**Locating a required Grüneisen parameter among crystals of space group I-42d that contain nitrogen**

From a set of 10 crystals of space group I-42d that contain nitrogen, a crystal with a Grüneisen parameter of 0.776, within 0.020, is to be found. For this, PBEsol calculations in VASP 6.6.1 are carried out on one candidate after another. The shear modulus of each candidate is known from earlier calculations and is listed below.

```json
[
  {"candidate": "TiAlN2", "shear modulus (GPa)": 77.42},
  {"candidate": "GaAlN2", "shear modulus (GPa)": 112.40},
  {"candidate": "CuPN2", "shear modulus (GPa)": 104.41},
  {"candidate": "InBN2", "shear modulus (GPa)": 123.39},
  {"candidate": "ScInN2", "shear modulus (GPa)": 43.84},
  {"candidate": "InAlN2", "shear modulus (GPa)": 82.59},
  {"candidate": "MgGeN2", "shear modulus (GPa)": 79.41},
  {"candidate": "LiPN2", "shear modulus (GPa)": 98.81},
  {"candidate": "NaPN2", "shear modulus (GPa)": 85.76},
  {"candidate": "GaInN2", "shear modulus (GPa)": 75.46}
]
```

The choice of the next candidate is guided by earlier results for crystals of space group I-42d that contain nitrogen, in which a higher shear modulus is mostly accompanied by a larger Grüneisen parameter.

For CuPN2, the first candidate, the result is 1.563. Since the value exceeds the target, the next candidate should have a lower shear modulus. The calculation for ScInN2, whose shear modulus is 43.84 GPa, gives 0.614. Because the result lies below the target, the choice falls on a crystal with a higher shear modulus, namely GaInN2 (75.46 GPa). The calculated value is 0.787. The crystal thus meets the target of 0.776, and the search concludes.